### Finding the biaxial strain in the (001) plane at which Si4Ge3Sn3 (Imm2) reaches a target density

The task is to bring the density of Si4Ge3Sn3 (Imm2) to 4.447 g/cm³, within 0.005 g/cm³, by changing the biaxial strain in the (001) plane. Each run is a GFN1-xTB calculation in tblite. We can only run the calculation at -1.5, -0.75, 0, +0.75 and +1.5 %. No other settings are available.

We begin with 0 % and obtain 4.459 g/cm³. The last run gives a value that is too high. The next setting follows from the fact that stretching a crystal usually lowers its density. It is +1.5 %, and it gives 4.406 g/cm³. Since the target falls between the results at 0 % and +1.5 %, we go to +0.75 %. There we obtain 4.433 g/cm³. We end with the pair 0 % and +0.75 %. They are neighbours, and their results lie on either side of 4.447 g/cm³. Neither is within the tolerance. The closer one is 0 %, at 4.459 g/cm³. Along a straight line between the two results, the target would be reached at about +0.35 %.